### Locating the pressure that yields the required volume per atom in Mg2Ni (P6_222)

Runs with r2SCAN in VASP 6.6.1 are used to determine the pressure at which Mg2Ni (P6_222) has a volume per atom of 15.630 Å³, within 0.100 Å³. Results can only be obtained for 0, 5, 10, 15 and 20 GPa.

The search begins at 0 GPa, which gives 16.657 Å³. At this stage the result is too high. It is known that pressure lowers the volume per atom, so the search moved to 5 GPa, which gave 15.666 Å³. As this is within the tolerance around the target, the search ends.